Progress on screening crystals that contain boron by bulk modulus

The task is to pick out, from 9 crystals that contain boron, one with a bulk modulus of 88.7 GPa within 3.0 GPa. The candidates are calculated singly with PET-MAD-S 1.6 in UPET. The table below collects the formation energy of each candidate, taken from earlier calculations.

\begin{tabular}{lr}
\hline
candidate & formation energy (eV/atom) \\
\hline
AlGaB2As4 (P-42m) & -0.11 \\
In2BAsN2 (Imm2) & -0.17 \\
InBSbP (Pmm2) & 0.13 \\
B4P3N (P-43m) & -0.34 \\
GaIn2B3P3N3 (P31m) & -0.35 \\
GaB3P4 (Cm) & -0.34 \\
AlInBSb3 (Cm) & 0.07 \\
GaInB2Sb2P2 (P3m1) & -0.03 \\
Al2InBSb4 (P3m1) & 0.07 \\
\hline
\end{tabular}

For crystals that contain boron, past results suggest that a lower bulk modulus usually comes with a higher formation energy. We pick candidates with that in mind.

We began with GaB3P4, whose bulk modulus comes out at 138.7 GPa. The result is above the target, so the next pick has a higher formation energy. That is AlGaB2As4, with -0.11 eV/atom, and it gives 90.7 GPa. With that, we have found the crystal we wanted, and no further candidates need checking.